### Crystals of space group R3m that contain tin: identification of a crystal with a target density of states near the Fermi level

Target: a density of states near the Fermi level of 0.46 states/eV per atom, within 0.01 states/eV per atom. Candidates: 8 crystals of space group R3m that contain tin. Method: PBE in FLEUR, one candidate per run.

For all candidates the mean atomic mass is available in advance:

| candidate | mean atomic mass (u) |
|---|---|
| Ni3PtSn4 | 106 |
| Ni3IrSn4 | 105 |
| AuSnTeSe | 131 |
| Hg3Pt2Sn | 185 |
| Si5Ge3Sn2 | 60 |
| In3Pt2Sn | 142 |
| GeSn2C | 81 |
| Cd4SnTeSe4 | 101 |

Among crystals of space group R3m that contain tin, a higher mean atomic mass has mostly been found together with a higher density of states near the Fermi level in earlier results. This trend is used to select candidates.

The first candidate is Cd4SnTeSe4. Its density of states near the Fermi level comes out as 0.14 states/eV per atom.

Too low. Moving to a higher mean atomic mass, the next run is Hg3Pt2Sn (mean atomic mass 185 u), with a result of 0.46 states/eV per atom.

The crystal therefore matches the target, and no further candidates are needed.